AlCu (WC type): strain along [1-100] under uniaxial stress required for a target uniaxial stress

Aim: find the strain along [1-100] under uniaxial stress at which AlCu (WC type) has a uniaxial stress of -2.4 GPa, within 0.2 GPa. Calculations with PBEsol in GPAW. Settings that can be run are limited to -2, -1, +1 and +2 %.

Starting at -1 %, the result is -0.8 GPa.

With the value too high, -2 % is taken next, since more stretching needs more tensile stress. Obtained: -2.4 GPa.

That meets the target -2.4 GPa within tolerance. Search stopped after two runs.